Pressure needed to reach a target Drude plasma energy for YGa2 (P6/mmm)

Using VASP 6.6.1 with r2SCAN, we look for the pressure at which the Drude plasma energy of YGa2 (P6/mmm) comes to 4.867 eV, to within 0.007 eV. Runs are possible only at 0, 1, 2 and 4 GPa.

Starting at 0 GPa yields 4.791 eV. Too low: that was the outcome of the first run, made at the end of the available range. With the search now confined to one side, 1 GPa is tried next and gives 4.828 eV. Following a straight line through the last two runs leads to about 2.1 GPa. At 2 GPa, nearest to that, the result is 4.864 eV. The target of 4.867 eV is met within the tolerance, and the search is complete after three runs.